Search among crystals that contain phosphorus for a set density

Target: a density of 4.38 g/cm³, within 0.10 g/cm³, for one of 15 crystals that contain phosphorus. Calculations are done one at a time with GFN1-xTB in tblite.

For each candidate the table gives the mean atomic mass, which is known beforehand.

```json
[
  {"candidate": "AlB4P5", "structure": "Cm", "mean atomic mass (u)": 22.5},
  {"candidate": "Al6As5P", "structure": "Pm", "mean atomic mass (u)": 47.3},
  {"candidate": "Al3Ga2As2P3", "structure": "Cm", "mean atomic mass (u)": 46.3},
  {"candidate": "Al4SbP3", "structure": "Amm2", "mean atomic mass (u)": 40.3},
  {"candidate": "Ga5InAs5P", "structure": "Cm", "mean atomic mass (u)": 72.4},
  {"candidate": "Al2GaP3", "structure": "P3m1", "mean atomic mass (u)": 36.1},
  {"candidate": "Al8AsP7", "structure": "Cm", "mean atomic mass (u)": 31.7},
  {"candidate": "AlGa3In2P6", "structure": "Cm", "mean atomic mass (u)": 54.3},
  {"candidate": "In4AsP3", "structure": "Cm", "mean atomic mass (u)": 78.4},
  {"candidate": "In7AsP6", "structure": "Cm", "mean atomic mass (u)": 76.0},
  {"candidate": "Al2Ga2SbAs2P", "structure": "Ama2", "mean atomic mass (u)": 62.0},
  {"candidate": "GaB7P8", "structure": "Pmm2", "mean atomic mass (u)": 24.6},
  {"candidate": "Ga2In2SbP3", "structure": "Cm", "mean atomic mass (u)": 73.0},
  {"candidate": "Al3GaInP5", "structure": "Imm2", "mean atomic mass (u)": 42.0},
  {"candidate": "AlIn4AsP4", "structure": "Imm2", "mean atomic mass (u)": 68.5}
]
```

Guide for the choice: in earlier results for crystals that contain phosphorus, mean atomic mass and density mostly rise together. Starting with Al6As5P, the density comes out at 3.64 g/cm³. The result lies below the target. The next candidate therefore has a higher mean atomic mass: AlIn4AsP4, at 68.5 u, which gives 4.45 g/cm³. Match found. The search ends with this crystal.